## The maximum zone-centre phonon frequency without LO shift of crystals that contain germanium: looking for a match

Among 14 crystals that contain germanium, we are looking for one whose maximum zone-centre phonon frequency without LO shift is 263 cm⁻¹, to within 30 cm⁻¹. Each candidate is calculated in turn with PBEsol in Quantum ESPRESSO 7.5. Earlier calculations give us a starting point: the bulk modulus of each candidate, shown in the table below.

| candidate | structure | bulk modulus (GPa) |
|---|---|---|
| HfGeO4 | I4_1/a | 233.09 |
| VSiGe | I4mm | 164.62 |
| TiGe2SnO8 | Cmmm | 219.44 |
| TiGeO4 | Cmmm | 228.75 |
| HfGeN2 | P4/mmm | 204.69 |
| SiGe2SnO8 | Cmmm | 229.02 |
| Cd2GeO4 | I-42d | 78.30 |
| SiGe | P3m1 | 81.64 |
| GeSnPb2 | P-4m2 | 38.07 |
| CdGeN2 | P3m1 | 129.32 |
| LiInGe | half-Heusler | 49.32 |
| PtGe2 | fluorite | 132.92 |
| GeSnO4 | I4_1md | 201.20 |
| HfPdGe | half-Heusler | 149.71 |

Earlier results show that, for crystals that contain germanium, the maximum zone-centre phonon frequency without LO shift is mostly higher where the bulk modulus is higher. This is the rule we use to pick candidates.

We begin with CdGeN2, which gives 822 cm⁻¹. The result is above the target. We therefore move to a lower bulk modulus and try GeSnPb2 (38.07 GPa), which gives 173 cm⁻¹. A straight line through the last two results puts the target at a bulk modulus of about 50.72 GPa. Of the candidates left, LiInGe comes nearest (49.32 GPa), and it gives 260 cm⁻¹. This crystal matches the target of 263 cm⁻¹, so the search ends after three runs.